# Which pressure gives Hf2TiO6 (P-3m1) the wanted lattice parameter c

At which pressure does the lattice parameter c of Hf2TiO6 (P-3m1) reach 8.499 Å, within 0.010 Å? We answer this with PBEsol calculations in the unnamed code. The calculations can be run at 0, 5, 10, 15 and 20 GPa and at no other settings.

Starting at 15 GPa, the result is 8.346 Å.
Pressure usually shortens the lattice parameters. With the value so far too low, the search continues at 5 GPa, which yields 8.442 Å.
A linear estimate from the last two points puts the target near −0.9 GPa. We run at 0 GPa, the closest setting, and get 8.496 Å.
The result lies within the tolerance, and the search ends after three runs.